**The band gap of crystals of space group C222 and the search for a match**

Among 9 crystals of space group C222, we seek one whose band gap is 2.8 eV, within 0.2 eV. Calculations with PBE in the unnamed code check the candidates one at a time.

The volume per atom of every candidate is already known from earlier calculations. Here they are.

```json
[
  {"candidate": "Cr2MoSn6", "volume per atom (Å³)": 20.652},
  {"candidate": "Ge2CO6", "volume per atom (Å³)": 13.414},
  {"candidate": "ZrHfGe2O8", "volume per atom (Å³)": 12.747},
  {"candidate": "Si2CO6", "volume per atom (Å³)": 11.796},
  {"candidate": "In8AuSb", "volume per atom (Å³)": 27.542},
  {"candidate": "Ga8AuSb", "volume per atom (Å³)": 20.604},
  {"candidate": "Sn2CO6", "volume per atom (Å³)": 16.819},
  {"candidate": "TiMo2Si6", "volume per atom (Å³)": 13.734},
  {"candidate": "HfSi2O6", "volume per atom (Å³)": 17.262}
]
```

The choice follows a trend seen in earlier results for crystals of space group C222. In these crystals, the band gap mostly falls as the volume per atom rises. A larger volume per atom usually means a smaller band gap.

Sn2CO6 comes first. It gives 1.6 eV. That is too low. So the next crystal should have a smaller volume per atom. We pick TiMo2Si6, with 13.734 Å³. It gives 0.0 eV. This goes the wrong way. TiMo2Si6 did not follow the trend, which shows that the volume per atom alone does not decide. We continue. To bring the value up, we need a smaller volume per atom. Si2CO6 has 11.796 Å³ and gives 5.9 eV. A straight line through the last two results puts the target at a volume per atom of about 12.814 Å³. Of the crystals left, ZrHfGe2O8 comes closest, at 12.747 Å³. It gives 2.8 eV. So the search has found its crystal. It took four runs.